The target is a density of 11.49 g/cm³ ± 0.01 g/cm³ for PdPt3Si3Ge (Pm). The biaxial strain in the (010) plane is varied, and each setting is evaluated with PET-MAD-S 1.6 in UPET. Only the settings -0.5, 0, +0.5 and +1 % can be used for the runs.

Starting at +0.5 % gave 11.42 g/cm³. As the result is too low and stretching a crystal usually lowers its density, the search was moved accordingly. With 0 %, 11.45 g/cm³ was obtained. A straight line through the last two runs reaches the target at about −0.67 %. The nearest available setting, −0.5 %, gave 11.49 g/cm³. The required value of 11.49 g/cm³ is reproduced within the tolerance. No further settings were tried.